Target: a shear modulus of 11 GPa, within 2 GPa. Candidates: 12 crystals that contain copper. I calculate them one by one with PET-OMAD-S, in UPET. Each candidate's volume per atom, taken from earlier calculations, is shown below.

| candidate | structure | volume per atom (Å³) |
|---|---|---|
| MgCuBi | half-Heusler | 21.17 |
| AlIn2Cu3O6 | C2/m | 12.30 |
| TiInCu2 | Heusler | 14.63 |
| Al8CuRuMo2 | Pmm2 | 17.53 |
| Cu3AuSb4 | P2/m | 19.92 |
| CuPt | P4/mmm | 13.23 |
| Ta2AlCu | Pmmm | 15.44 |
| CuIr | P4/mmm | 12.85 |
| Mg2CuAsP | P3m1 | 18.09 |
| Cu4BrCl3 | P-43m | 19.26 |
| Cu2HgI4 | P-42m | 32.22 |
| In2Cu3RhO6 | C2/m | 12.93 |

For crystals that contain copper, I know from earlier results that the shear modulus is mostly lower when the volume per atom is larger. I pick candidates accordingly.

First candidate: TiInCu2. Result: 44 GPa. That is above the target. Next is Cu3AuSb4, with a larger volume per atom of 19.92 Å³. Result: 27 GPa. Too high. Moving to a larger volume per atom, the next choice is MgCuBi (21.17 Å³), which yields 30 GPa. Against expectation, MgCuBi ends up further from the target. Other things besides the volume per atom matter. I carry on. As the result exceeds the target, the next candidate has a larger volume per atom. Cu2HgI4 (32.22 Å³) yields 9 GPa. This crystal meets the target. Done after four runs.